NbWO4 (I-4m2): finding the strain along [100] under uniaxial stress that gives the wanted volume per atom

The volume per atom of NbWO4 (I-4m2) should come to 10.855 Å³ (tolerance 0.010 Å³). The strain along [100] under uniaxial stress is varied, and each setting is calculated with LDA in GPAW 26.7.0. The available settings are 0, +0.75, +1.5 and +2.25 %, and no others can be run.

At +2.25 % the result is 10.925 Å³.

So far the value is too high. Known from physics: stretching a crystal usually gives it more volume. Next run uses +0.75 % and gives 10.796 Å³.

On a linear estimate the target lies at about +1.44 %. The closest setting that can be run is +1.5 %: 10.859 Å³.

This meets the target of 10.855 Å³. Search ends.